This memo tracks a search over 9 crystals of space group P4_2/mmc. Target volume per atom: 25.4 Å³, within 0.5 Å³. Runs use SCAN in VASP, one crystal at a time. The table lists the known mean atomic mass of each candidate.

```
candidate  mean atomic mass (u)
PtS                       113.6
CrO                        34.0
PdS                        69.2
PtO                       105.5
PdSe                       92.7
PtSe                      137.0
PtTe                      161.3
SnS                        75.4
PdO                        61.2
```

Earlier results on crystals of space group P4_2/mmc are used here. In that group, the volume per atom is mostly larger where the mean atomic mass is higher.

First candidate: PtO. Its volume per atom is 12.7 Å³. Too low. Next is a crystal with a higher mean atomic mass: PtTe, at 161.3 u. It gives 25.7 Å³. This is the crystal that was looked for. The search ends after two runs.